At which strain along [0001] under uniaxial stress does the band gap of MgGeN2 (R-3m) reach 2.082 eV, within 0.008 eV? PBE calculations in VASP 6.6.1 are used to find out. Runs are restricted to -0.8, 0, +0.8 and +1.6 %, with no intermediate settings possible.

At +0.8 %, the first calculation yields 2.138 eV. The value is too high, but a single point gives no direction. At −0.8 % the result is 2.242 eV. The last two runs, joined by a straight line, point to about +1.66 %. At +1.6 %, the nearest setting available, the result is 2.083 eV. That matches the target of 2.082 eV within the tolerance, and the search stops here.